**Finding the strain along a shortest lattice vector under uniaxial stress that gives Ga2TeSe (single layer) a chosen band gap**

The aim is to set the strain along a shortest lattice vector under uniaxial stress so that Ga2TeSe (single layer) reaches a band gap of 1.10 eV, to within 0.01 eV. Calculations with PBE in FLEUR MaX-R8.1 are used for this. Runs are only possible at 0, +1.5, +3 and +4.5 %.

To begin, we take 0 %. This yields 1.23 eV. The first setting was the outermost one available. Its value was too high. So the remaining choices all lie on one side. We try +3 % next and obtain 1.10 eV. That is close enough to 1.10 eV. The search stops after two runs.